This report tracks a search for the pressure that brings the maximum atomic spin moment of NbCrN2 (R-3m) to 1.84 μB within 0.01 μB, using PBEsol in VASP. At present, runs can be done only at 0, 5, 10, 15 and 20 GPa.

At 0 GPa, the first run gives 2.01 μB.
Result of the first run: too high, at the end of the range of settings. The search therefore continues on the one remaining side, with 5 GPa, which gives 1.95 μB.
A straight line through the last two results meets the target at about 14.2 GPa, so we run at the nearest available setting, 15 GPa, and get 1.84 μB.
That lies within tolerance of the target of 1.84 μB. The search ends after three runs.